At which biaxial strain in the (0001) plane does the volume per atom of BN (R3m) come to 9.020 Å³, within 0.030 Å³? This is determined by calculations with rev-vdW-DF2 in VASP. The available settings are limited to -1, 0, +1 and +2 %, and no runs are possible in between.

Starting at 0 %, the result is 8.836 Å³.

Status: the value is too low. It is known that stretching a crystal usually gives it more volume. Setting +1 % lies on the side this indicates, and its result is 9.016 Å³.

This agrees with the target within tolerance, which ends the search.